Screening nitrogen-doped crystals for a target substitution energy

The question here is which of 10 nitrogen-doped crystals has a substitution energy of 5.20 eV, within 0.20 eV, where the substitution energy is calculated with PBE in the unnamed plane-wave code one candidate at a time.

For each candidate, the change in volume per atom is known from earlier work, and the table below summarises it.

| candidate | crystal structure | defect | change in volume (%) |
|---|---|---|---|
| Mg4ZnO5 | R-3m | N-doped, cell of 40 atoms | 0.362 |
| CoPdO2 | R-3m | N-doped, cell of 28 atoms | -0.068 |
| Ti3WO8 | Cmmm | N-doped, cell of 24 atoms | 0.324 |
| Mn3O4 | I4_1/amd | N-doped, cell of 28 atoms | -1.857 |
| Ba3Ti2TaO9 | P-3m1 | N-doped, cell of 30 atoms | 0.620 |
| TaSi5C6 | P3m1 | N-doped, cell of 48 atoms | -0.377 |
| Sr2MgReO6 | Fm-3m | N-doped, cell of 40 atoms | 0.331 |
| HfO2 | Pca2_1 | N-doped, cell of 24 atoms | 0.642 |
| TaCrMoC3 | P3m1 | N-doped, +1% biaxial strain in the (0001) plane, cell of 24 atoms | 0.590 |
| Ta3AlC2 | P6_3/mmc | N-doped, cell of 48 atoms | -0.134 |

For nitrogen-doped crystals, earlier results suggest that the change in volume per atom and the substitution energy mostly rise together, so those with a larger change in volume per atom tend to have a higher substitution energy. This guides the choice.

Starting with N-doped Ta3AlC2, the substitution energy is -0.32 eV. Because the result is too low, we choose N-doped HfO2 next, whose change in volume per atom of 0.642 % is larger. Its value is 5.22 eV. This is the crystal we were looking for, so the search ends here, after two runs.